The Young's modulus of BeSe (zinc blende) depends on the share of Be replaced by Mn. Which share of Be replaced by Mn gives 65.46 GPa, within 5.00 GPa? SevenNet-l3i5 calculations in SevenNet 0.13.0 are used to find out. Runs are available only at 0, 25, 50, 75 and 100 %.

Starting at 100 % gives 15.72 GPa.

First run: extreme setting, value too low. Remaining settings lie on one side. Run at 50 % gives 67.06 GPa.

This is within the tolerance. The search ends.

An interpolation between the runs puts exactly 65.46 GPa at about 51.6 %.